## Searching over biaxial strain in the (100) plane for a target effective hole mass in BaTi2O5 (C2)

Using PBEsol in SIESTA 5.4.2, I searched for the biaxial strain in the (100) plane that brings the effective hole mass of BaTi2O5 (C2) to 2.153 mₑ, within 0.030 mₑ. The settings are limited to -3.6, -2.4, -1.2 and 0 %, so any run has to use one of them.

The first run, at 0 %, gave 2.593 mₑ.

My first run used a setting at one end of the available range, and its value was already too high. That left only the settings on one side, so I ran -2.4 % next, which gave 2.143 mₑ.

Since this lies within the tolerance, no further runs were needed. The search took two runs in total.